## A search among crystals that contain cadmium for a given longitudinal speed of sound

Which of 11 crystals that contain cadmium has a longitudinal speed of sound of 4.493 km/s, to within 0.050 km/s? To answer this, candidates are calculated one after another with PBEsol, using the unnamed code.

Earlier calculations provide the mean nearest-neighbour distance for every candidate, as set out in the following table.

| candidate | structure | mean nearest-neighbour distance (Å) |
|---|---|---|
| K4CdAs2 | R-3m | 2.97 |
| Zn2CdHg2Te5 | Imm2 | 2.73 |
| MgCdSeS | Pmm2 | 2.50 |
| Zn3CdO4 | Pm-3m | 2.20 |
| Zn3CdSe2S2 | R3m | 2.38 |
| AlCd2AuSe4 | I-42m | 2.49 |
| GaCd2AgSe2S2 | Fmm2 | 2.41 |
| MgCdHg3Te5 | Imm2 | 2.81 |
| Mg2ZnCd2Te5 | R3m | 2.74 |
| CdTe | rock salt | 3.00 |
| InCdAgSe3 | Cm | 2.59 |

Within crystals that contain cadmium, earlier results suggest that the longitudinal speed of sound is mostly lower where the mean nearest-neighbour distance is larger. The candidates are chosen with this in mind.

The first candidate is AlCd2AuSe4, whose longitudinal speed of sound comes out as 3.637 km/s. As the value is too low, the search moved to a smaller mean nearest-neighbour distance, taking Zn3CdO4 (2.20 Å). The outcome was 5.887 km/s. The last two results, taken on a straight line, point to a mean nearest-neighbour distance of approximately 2.38 Å. This is best matched among the remaining crystals by Zn3CdSe2S2, with 2.38 Å. The result was 4.504 km/s. This identifies the crystal sought, and no further candidates need to be examined.